To find out which biaxial strain in the (001) plane brought the density of SrNb2PbO6 (P4/mmm) to 7.15 g/cm³ (within 0.02 g/cm³), I did a series of calculations in VASP with PBE. The calculations could only be run at -2.4, -1.2, 0, +1.2 and +2.4 %.

I started at 0 %, which gave 7.09 g/cm³.

With the result too low, I used the fact that stretching a crystal usually lowers its density to pick the side of the next step. -2.4 % gave 7.32 g/cm³.

The target was bracketed by the runs at -2.4 % and 0 %. A run at -1.2 %, between those, gave 7.20 g/cm³.

In the end there was no suitable setting. The target of 7.15 g/cm³ fell between the results of -1.2 % and 0 %, adjacent settings whose values both lay outside the tolerance. The nearer one was -1.2 %, with 7.20 g/cm³, and a linear estimate placed the target near -0.7 %.